Finding the biaxial strain in the (0001) plane that gives Al3InO6 (R3) its target mean nearest-neighbour distance

The question for Al3InO6 (R3) is at which biaxial strain in the (0001) plane its mean nearest-neighbour distance reaches 1.929 Å, within 0.002 Å. We answer it with MACE-MPA-0 calculations in MACE 0.3.16. We can run the calculations at -2, -1, 0, +1 and +2 % and at no other settings.

Our first run is at 0 %. It comes out at 1.908 Å. So far the result is too low. We know that stretching a crystal usually moves its atoms apart, so that points to +2 % as the next setting. It gives 1.929 Å. That is inside the tolerance, so the search stops here after two runs.